Which of these 8 crystals of three elements has a band gap of 2.0 eV, within 0.1 eV? We'll check them one by one, using PBEsol in Quantum ESPRESSO 7.5. We already know the formation energy of each candidate from earlier calculations. Here they are.

| candidate | structure | formation energy (eV/atom) |
|---|---|---|
| Zr4PN3 | Pm-3m | -1.515 |
| Mn5CdSe | P4/mmm | 0.276 |
| Ba2HN | R-3m | -0.590 |
| Sr2TiO4 | I4/mmm | -3.176 |
| MnFeAs | P4/nmm | -0.189 |
| HfTiSi2 | Cmmm | -0.550 |
| Ti3N2O3 | Cmc2_1 | -2.423 |
| Ti3Si3N8 | P-6 | -1.275 |

Here is a useful trend. Among crystals of three elements, when the formation energy is higher, the band gap is mostly smaller. Earlier results show this. We follow it.

For Zr4PN3, the band gap is 0.0 eV. That's our starting point. The value is too low, so we move to a lower formation energy. We take Sr2TiO4 (-3.176 eV/atom) and get 2.0 eV. So this is the crystal we were looking for.